Which of the crystals that contain thallium had the wanted mean nearest-neighbour distance

Among 14 crystals that contain thallium, one was sought with a mean nearest-neighbour distance of 2.0021 Å, within 0.0600 Å. The PBE calculations, run in VASP 6.6.1, took one candidate at a time. Before the search, the mean atomic mass was on hand for all candidates:

```
candidate          structure  mean atomic mass (u)
Cs2TlNiF6              Fm-3m                    64
TlAgI2                P4/mmm                   142
GaInTl2Se4             I-42m                   114
GaTlSe2                 I222                   108
YTlSeS                   R3m                   101
TlW3O9                  P6mm                    69
InTl4AgH8               Cmmm                    75
Tl6WO6                   R-3                   116
K2CrTlF6               Fm-3m                    45
GdTlHg              P6_3/mmc                   187
TlI                CsCl type                   166
CsTlF3      cubic perovskite                    79
Ba2Tl2CuO6            I4/mmm                    77
Sr2TlCuO5             P4/mmm                    58
```

For crystals that contain thallium, earlier results suggested that a higher mean atomic mass usually meant a larger mean nearest-neighbour distance, so the search followed that lead. First came InTl4AgH8, and its mean nearest-neighbour distance turned out to be 2.0659 Å. Since the value was above the target, TlW3O9 was tried next, with a lower mean atomic mass of 69 u. The result was 2.0159 Å. The match was close enough to 2.0021 Å, and the search among the crystals ended with this one.